This search covers 9 crystals of space group Pmn2_1 that contain selenium. The goal is a Young's modulus of 31 GPa within 5 GPa, and candidates are calculated one after another using PET-MAD-S 1.6 in UPET. From earlier calculations, the mean nearest-neighbour distance of each candidate is already known:

| candidate | mean nearest-neighbour distance (Å) |
|---|---|
| Ag3PSe4 | 2.37 |
| InCuSe2 | 2.46 |
| Al2SeS | 2.37 |
| Ag3AsSe4 | 2.46 |
| Mg2GaAgSe4 | 2.48 |
| IrTeSe | 2.58 |
| Mg2GaAgSe2S2 | 2.39 |
| MoTeSe | 2.57 |
| OsTeSe | 2.56 |

We rely on a trend seen earlier for crystals of space group Pmn2_1 that contain selenium: where the mean nearest-neighbour distance is larger, the Young's modulus is mostly higher as well. This helps decide which candidate comes next. Run 1: InCuSe2, giving 52 GPa. Too high. We move to a crystal with a smaller mean nearest-neighbour distance, namely Mg2GaAgSe2S2 (2.39 Å), which gives 50 GPa. Since the value is too high, the next choice is Ag3PSe4, whose mean nearest-neighbour distance of 2.37 Å is smaller. It yields 36 GPa. That result is within the tolerance, so this crystal is the one sought.